# Finding the pressure that gives Zn4TeSe2S (Pmm2) a set lattice parameter b

At which pressure does the lattice parameter b of Zn4TeSe2S (Pmm2) come to 7.9035 Å? We accept results within 0.0070 Å. The calculations use PBEsol in VASP. The runs are limited to 0, 1, 2 and 4 GPa.

We start at 0 GPa. The result is 8.0502 Å. The value so far is too high. We know that pressure usually shortens the lattice parameters. So the next run used 1 GPa. It gave 8.0106 Å. From the last two runs, a straight line puts the target near 3.7 GPa. We use 4 GPa, which is nearest. This gives 7.9082 Å. So the target of 7.9035 Å is met within the tolerance. It took three runs.